There are 13 crystals that contain vanadium to choose from. We look for one with a mean nearest-neighbour distance of 2.530 Å, within 0.030 Å, calculating one candidate at a time with r2SCAN+rVV10 in the unnamed code.

We know the mean atomic mass of all candidates beforehand. It is given in the table.

```
candidate   structure  mean atomic mass (u)
BiVO4          P4/nbm                 53.99
V2Co4Si3Ge       Amm2                 49.45
Hf3VN4           Pmmm                 80.31
TaVB4            Pmma                 45.86
V2O5           P2_1/m                 25.98
VClO             Pmmn                 34.13
V2O5             Pmmn                 25.98
Ba2VInO6       P4/mmm                 53.64
V7Ir           I4/mmm                 68.60
ZrVF6           Fm-3m                 32.02
Ti2VSe2S4        P3m1                 48.10
V7Ru           I4/mmm                 57.21
Nb2V3Mo          R-3m                 72.43
```

In earlier results for crystals that contain vanadium, the mean atomic mass and the mean nearest-neighbour distance mostly rise together, so a higher mean atomic mass points to a larger mean nearest-neighbour distance. This rule informs the choice.

Starting with VClO, we obtain 2.094 Å.

This is too low, so a crystal with a higher mean atomic mass comes next. It is V7Ru, with a mean atomic mass of 57.21 u, and it gives 2.544 Å.

With this result the target is met within the tolerance. This crystal is the answer, and the search took two runs.